**Search over biaxial strain in the (001) plane for a target net spin moment per atom of MnFe3Ni4 (P2/m)**

Calculations (AM05, SIESTA) are used to find at which biaxial strain in the (001) plane the net spin moment per atom of MnFe3Ni4 (P2/m) equals 1.48 μB, to within 0.01 μB. Relaxation of the structures had been done with PBEsol in advance. Runs are possible only at the following settings: -1.5, -0.75, 0, +0.75 and +1.5 %.

Starting at 0 %, a value of 1.45 μB is found. Result too low. A second setting, -1.5 %, is tested to fix the direction. It gives 1.39 μB.

By a straight line through the two latest results, the target lies at about +0.75 %. The run at +0.75 %, nearest to it, gives 1.48 μB. This falls within the tolerance, so no further settings were tried.